# Adjusting biaxial strain in the (111) plane to reach a chosen maximum zone-centre phonon frequency without LO shift in Ge (diamond)

The question is at which biaxial strain in the (111) plane the maximum zone-centre phonon frequency without LO shift of Ge (diamond) comes to 327.77 cm⁻¹, within 0.60 cm⁻¹. The runs use Tersoff in LAMMPS. Only the settings -0.75, 0, +0.75 and +1.5 % can be computed.

Run 1 is at 0 %. It gives 329.98 cm⁻¹. This is too high. The direction is not yet known, so a second run is made at +1.5 %. It gives 325.13 cm⁻¹. Drawing a straight line through the last two results points to about +0.68 %. The next run is at +0.75 %, the nearest possible. It gives 327.66 cm⁻¹. The result is close enough to the target. No further run is needed.

The table gives every run in sequence.

| strain (%) | max. phonon at Γ, no LO shift (cm⁻¹) |
|---|---|
| 0 | 329.98 |
| 1.5 | 325.13 |
| 0.75 | 327.66 |